## The strain along [010] under uniaxial stress at which BiSI (Pnma) attains a given static permittivity

For BiSI (Pnma), the aim is a static permittivity of 44.0, within 0.5, by adjusting the strain along [010] under uniaxial stress. Each run is calculated with PBE+D3(BJ) in the unnamed code. No settings other than -1.5, 0, +1.5 and +3 % were accessible to the calculations.

The initial run at 0 % yields 36.4. The value falls short of the target, and the way to go is not yet known. A run at +3 % gives 44.2. This lies within the tolerance, and the search ends after two runs.